Here is the search for a formation energy of −0.349 eV/atom, within 0.070 eV/atom, among 8 crystals that contain bismuth. Each candidate was calculated in turn with optB88-vdW in SIESTA. The table below collects the mean nearest-neighbour distance of the candidates from earlier calculations.

| candidate | mean nearest-neighbour distance (Å) |
|---|---|
| CaZnBiF (P4/nmm) | 2.6113 |
| Bi2SeS2 (P2/m) | 2.8533 |
| GeBiSbTe4 (Cm) | 3.0229 |
| KBi2 (cubic Laves) | 3.6051 |
| BaSrNbBiO6 (I-4) | 2.1814 |
| Ge2BiSb3S8 (C222) | 2.7462 |
| K4Bi2O5 (Amm2) | 2.3264 |
| Al3BiSb2 (I-4m2) | 2.7310 |

Among crystals that contain bismuth, a larger mean nearest-neighbour distance has mostly gone with a higher formation energy in earlier results. That steered which candidate I picked next.

First up was K4Bi2O5, with a result of −1.503 eV/atom. To bring the value up, I chose Ge2BiSb3S8, with a larger mean nearest-neighbour distance of 2.7462 Å, and it gave −0.411 eV/atom. That puts it within the tolerance, so I stopped the search with this crystal.